I wanted to find the strain along [11-20] under uniaxial stress at which MgBe2P2 (P-3m1) has a volume per atom of 13.699 Å³ (tolerance 0.010 Å³), so I ran VASP with LDA at several settings. Any run I do has to be at one of -2.4, -1.6, -0.8 and 0 %, as no other settings are possible.

The first calculation was at 0 %. It came out at 13.767 Å³.

The last result was too high, and since stretching a crystal usually gives it more volume, -1.6 % was the sensible next setting. That run gave 13.629 Å³.

A linear estimate from the two latest runs gives about -0.79 %. The nearest available setting is -0.8 %, and there the result was 13.698 Å³.

Close enough to the target, so I stopped here.